### How to pick, from crystals that contain sulfur, a crystal with a chosen minimum direct gap

The task is to pick, from 13 crystals that contain sulfur, the one whose minimum direct gap is 2.8 eV within 0.1 eV. We work through the candidates one by one, using HSE06@PBE in GPAW. The geometry of each crystal comes from an earlier relaxation with PBE+D3(BJ), a separate method. Here is the mean atomic mass of each candidate, known before the search begins.

```
candidate           mean atomic mass (u)
Hf2Se3S (P-3m1)                    104.3
HfSeS (P6_3mc)                      96.5
AsPS3 (P2_1/c)                      40.4
Mo4Se3S5 (Pm)                       65.1
ReSeS (P-1)                         99.1
Al2SeS (Cm)                         41.2
HfS2 (CdI2 type)                    80.9
MoSeS (Pm)                          69.0
Sn3Se5S (R3)                        87.0
BPS4 (I222)                         28.3
Bi2Sb2Te2SeS3 (Pm)                 109.2
PtSnSe2S2 (P2/m)                    89.3
Ga8SeS7 (P3m1)                      53.8
```

A useful pattern from earlier results: among crystals that contain sulfur, a higher mean atomic mass mostly comes with a smaller minimum direct gap. We will use this as a guide.

To begin, we take Bi2Sb2Te2SeS3, which gives 1.2 eV. The result is below the target. Following the rule of thumb, we move to a lower mean atomic mass and choose Al2SeS (41.2 u), which gives 2.4 eV. Too low. The next candidate should have a lower mean atomic mass, so we take BPS4, at 28.3 u, and get 3.2 eV. If the mean atomic mass and the result were linked by a straight line, the target would sit at about 34.8 u. We choose AsPS3, whose mean atomic mass of 40.4 u is closest, and get 2.9 eV. After four runs, we have our answer: AsPS3, with 2.9 eV, meets the target of 2.8 eV.